Screening crystals that contain magnesium for a target elastic constant C11

The search looks among 9 crystals that contain magnesium for one with an elastic constant C11 of 62.9 GPa, to within 6.0 GPa. Candidates are calculated one after the other with MACE-MPA-0 in MACE 0.3.16. For each candidate, the formation energy is already known from earlier calculations:

| candidate | structure | formation energy (eV/atom) |
|---|---|---|
| Ca2MgZn2O5 | R3m | −2.2619 |
| Mg2Zn2SeS3 | P3m1 | −1.0860 |
| Mg2Sn | antifluorite | −0.1893 |
| Mg4Zn3O7 | R-3m | −2.2346 |
| RbMg4As2P | P4/mmm | −0.6218 |
| Mg7Hf | Fm-3m | 0.0953 |
| MgZn2Cd3O6 | P3m1 | −1.5134 |
| MgGeAsN | P3m1 | −0.4044 |
| MgTiN2 | P3m1 | −1.2454 |

Among crystals that contain magnesium, a higher formation energy has mostly gone with a lower elastic constant C11 in earlier results, and the search uses this as a guide.

1. First, MgGeAsN is calculated. Its elastic constant C11 is 157.2 GPa.
2. Since the value is too high, the search turns to a higher formation energy, choosing Mg7Hf (0.0953 eV/atom). It gives 53.7 GPa.
3. By a linear estimate from the last two results, the target lies near a formation energy of 0.0509 eV/atom. The closest remaining candidate is Mg2Sn (−0.1893 eV/atom), which gives 67.9 GPa.

That matches the target of 62.9 GPa, and the search stops with this crystal.